## Searching crystals of three elements for a target transverse speed of sound

This part records a search among 12 crystals of three elements for a transverse speed of sound of 3.95 km/s, within 0.08 km/s. Each candidate was calculated on its own with PET-OMat-S in UPET 0.3.1.

For all candidates the mean atomic mass was known beforehand, as listed here.

```
candidate         mean atomic mass (u)
Fe2PdRu (Pmmm)                      80
CoNi3B4 (Pm)                        35
Fe2Ni3Pt3 (Pmm2)                   109
ZrAlC2 (R-3m)                       36
TiCrN2 (P4/mmm)                     32
MnCdS2 (Cm)                         58
WMoC (P3m1)                         97
VMoP2 (P3m1)                        52
Cr6GaPb (Pm-3)                      74
ZnCr4Ga (P4/nmm)                    57
AlGa4As5 (I-4)                      68
VZnNi (Imm2)                        58
```

The choice of candidates follows earlier results for crystals of three elements: there, those whose mean atomic mass is higher mostly have a transverse speed of sound that is lower. The search began with Cr6GaPb, which gave a transverse speed of sound of 2.70 km/s. Too low. I picked CoNi3B4 next, with a lower mean atomic mass of 35 u, and obtained 3.92 km/s. This crystal is the one I was looking for, so the search ends here.